Searching among crystals that contain lead for a given shear modulus

The search looks among 9 crystals that contain lead for one with a shear modulus of 75 GPa, to within 4 GPa. Candidates are calculated one after the other with PBE in the unnamed code.

Earlier calculations provide the volume per atom for all candidates, shown in the table.

| candidate | volume per atom (Å³) |
|---|---|
| HfAl2PbO6 (P4/mmm) | 10.430 |
| Y2InPb5 (I4/mmm) | 28.694 |
| Si3PbC4 (P3m1) | 12.326 |
| Ca2MgGe2Pb (P-4m2) | 28.466 |
| SnPb3Se2S2 (Pmmm) | 28.129 |
| SnPb2S3 (P-3m1) | 26.420 |
| Cd2PbSe2S (P-3m1) | 24.570 |
| Sn3PbO8 (Cmmm) | 13.094 |
| YPb3 (Cu3Au type) | 29.391 |

For crystals that contain lead, earlier results suggest that the shear modulus is mostly lower where the volume per atom is larger. The choice of candidates follows this trend.

First, Si3PbC4 is calculated. Its shear modulus is 127 GPa. That is too high, so a crystal with a larger volume per atom comes next: Cd2PbSe2S, whose volume per atom is 24.570 Å³. It gives 25 GPa. The value falls short of the target. Next is Sn3PbO8, which has a smaller volume per atom (13.094 Å³), and it gives 72 GPa. Since the value is within the tolerance, this crystal is the answer, and no further crystals need to be checked.